### Selecting from crystals that contain rhenium by target density of states near the Fermi level

The aim is to find, among 8 crystals that contain rhenium, one with a density of states near the Fermi level of 0.48 states/eV per atom, to within 0.02 states/eV per atom. The density of states near the Fermi level is calculated with PBEsol in SIESTA, one candidate at a time. For each candidate, the mean nearest-neighbour distance from earlier calculations is as follows.

```
candidate	structure	mean nearest-neighbour distance (Å)
Re3Si	Pm-3n	2.4922
Zn2AuRe	P4/mmm	2.7018
VRe	CsCl type	2.6096
Sr2MgReO6	I4/m	2.0700
ReB2	P6_3/mmc	1.9598
TaRe2WP4	Amm2	2.4418
TaVRe	Imma	2.6667
ReMo4	C2/m	2.6890
```

For crystals that contain rhenium, earlier data link a larger mean nearest-neighbour distance to a higher density of states near the Fermi level in most cases, and this steers the selection.

A first calculation, for ReB2, gives 0.21 states/eV per atom. Too low, so the search moves to a larger mean nearest-neighbour distance and takes Sr2MgReO6, with 2.0700 Å. The result is 0.42 states/eV per atom. Below target. Next is TaRe2WP4, whose mean nearest-neighbour distance is larger, at 2.4418 Å. It returns 0.49 states/eV per atom. That matches the target of 0.48 states/eV per atom within the tolerance, so this is the crystal looked for, found after three runs.